**A search of crystals that contain copper by degree of spin polarisation near the Fermi level**

The goal is to find which of 11 crystals that contain copper has a degree of spin polarisation near the Fermi level of 97.6 %, within 3.0 %. The degree of spin polarisation near the Fermi level is calculated with LDA in Quantum ESPRESSO, one candidate at a time. The atomic positions and cells were relaxed with PBEsol beforehand. The table below shows the known mean atomic mass of each candidate.

\begin{tabular}{lrr}
\hline
candidate & structure & mean atomic mass (u) \\
\hline
Al2Co3Cu3 & Amm2 & 52.68 \\
CoCu & WC type & 61.24 \\
CdCuSn2O6 & R3 & 50.94 \\
CoNi2Cu & I-4m2 & 59.97 \\
ZnCuF4 & Cmmm & 34.15 \\
LaCoCuGe2 & I-4m2 & 81.33 \\
NiCu2Ru & P4/mmm & 71.71 \\
Co3Cu2 & P-3m1 & 60.78 \\
CoNi2Cu & P3m1 & 59.97 \\
CoCuW6 & Pm-3 & 153.19 \\
CdCuO2 & P3m1 & 51.99 \\
\hline
\end{tabular}

Earlier results for crystals that contain copper show a trend. Those with a higher mean atomic mass mostly have a lower degree of spin polarisation near the Fermi level. We use this to guide the choice. For the first run, I chose CdCuO2. Its calculated degree of spin polarisation near the Fermi level is 25.0 %. This result is too low. So the next candidate should have a lower mean atomic mass. I chose ZnCuF4, with a mean atomic mass of 34.15 u. It gives 100.0 %. This crystal meets the target. No further candidates need to be checked.